## How I found the share of Al replaced by Ga for a chosen formation energy in Al2AsP (Pmc2_1)

To find the share of Al replaced by Ga that brings the formation energy of Al2AsP (Pmc2_1) to -0.5095 eV/atom (within 0.0080 eV/atom), I ran a series of MACE-MPA-0 calculations in MACE. I can only run the calculations at 0, 25, 50, 75 and 100 %, so the answer has to come from one of those settings.

At 50 % the first calculation gives -0.4740 eV/atom.

That is too high, and one run doesn't tell me which way to go, so I made a second run at 25 %. It gives -0.5101 eV/atom. Since this is within the tolerance, I ended the search here.